# Which biaxial strain in the (001) plane gives MnCr2O4 (spinel) the wanted density

I search for the biaxial strain in the (001) plane at which the density of MnCr2O4 (spinel) comes to 4.99 g/cm³, accepting a deviation of 0.01 g/cm³. Each run is a PBEsol calculation in the unnamed code. I can only carry out calculations at -2, -1, 0, +1 and +2 % and at no other setting.

A first run at 0 % yields 5.07 g/cm³.

With the value too high, I use the fact that stretching a crystal usually lowers its density and pick +2 % next. This gives 4.99 g/cm³.

With this I have met the target of 4.99 g/cm³ after two runs.